Find the biaxial strain in the (111) plane that brings the volume per atom of LiAl (Fd-3m) to 16.5 Å³ within 0.1 Å³. Calculations use PBEsol in GPAW. The available settings are -2, -1, 0, +1 and +2 %. Runs cannot be performed anywhere else.

Run 1 at 0 %: 15.9 Å³. The value so far is too low. Since stretching a crystal usually gives it more volume, the next setting to try is +1 %, which gives 16.2 Å³. A straight line through the last two runs reaches the target at about +2.0 %. The nearest available setting is +2 %, which gives 16.5 Å³. The result agrees with the target of 16.5 Å³ within the tolerance, so no further runs are needed.